Determination of the strain along [1-100] under uniaxial stress at which B6O (R-3m) attains a specified volume per atom

For B6O (R-3m), runs with r2SCAN+rVV10 in VASP were used to locate the strain along [1-100] under uniaxial stress that gives a volume per atom of 7.34 Å³ ± 0.01 Å³. Results exist for the settings -1.6, -0.8, 0, +0.8 and +1.6 % only. Intermediate settings were not computed.

Starting at 0 %, the value obtained is 7.30 Å³. As stretching a crystal usually gives it more volume, and the value obtained so far was too low, the search continued with +0.8 %. The result was 7.34 Å³. This value lies within the tolerance of the target, and the search stops after two runs.